The question was which of 9 crystals of two elements has a maximum zone-centre phonon frequency without LO shift of 236.75 cm⁻¹, within 10.00 cm⁻¹. The maximum zone-centre phonon frequency without LO shift was calculated with PBEsol in VASP, for one candidate at a time.

The table below gives the mean nearest-neighbour distance for each candidate, as obtained in earlier calculations.

| candidate | mean nearest-neighbour distance (Å) |
|---|---|
| ScV (CsCl type) | 2.897 |
| TaC (WC type) | 2.258 |
| NaGe3 (Cu3Au type) | 2.990 |
| Ni3Ir (Pmm2) | 2.507 |
| TiCu (Pnma) | 2.551 |
| Si3P4 (P-43m) | 2.276 |
| LaBi (rock salt) | 3.277 |
| Al5Cu (P-3m1) | 2.699 |
| Si9C (Imm2) | 2.174 |

Among crystals of two elements, earlier results indicate that the maximum zone-centre phonon frequency without LO shift is mostly lower where the mean nearest-neighbour distance is larger. This served as a guide in the search. For LaBi, the first candidate, the maximum zone-centre phonon frequency without LO shift came out as 109.53 cm⁻¹. Too low a result was obtained, and the next candidate, NaGe3, was picked for its smaller mean nearest-neighbour distance of 2.990 Å. Its result is 230.43 cm⁻¹. The search ended with NaGe3: its value of 230.43 cm⁻¹ meets the target, after two runs.